**Co3Ni2Si10 (C2/m): determination of the strain along [010] under uniaxial stress required for a specified volume per atom**

The aim is to establish, by PBE calculations in VASP, the strain along [010] under uniaxial stress at which the volume per atom of Co3Ni2Si10 (C2/m) equals 12.994 Å³ to within 0.008 Å³. The settings that can be calculated are -1, 0, +1 and +2 %. Values in between cannot be run.

The initial run was made at 0 % and gave 12.944 Å³.

With the current result too low, the search moves to +2 %, because stretching a crystal usually gives it more volume. The new value is 13.055 Å³.

Drawing a straight line through the two most recent results puts the target near +0.9 %. At +1 %, the closest available setting, the result is 12.996 Å³.

That is close enough to the target, and the search stops at this point.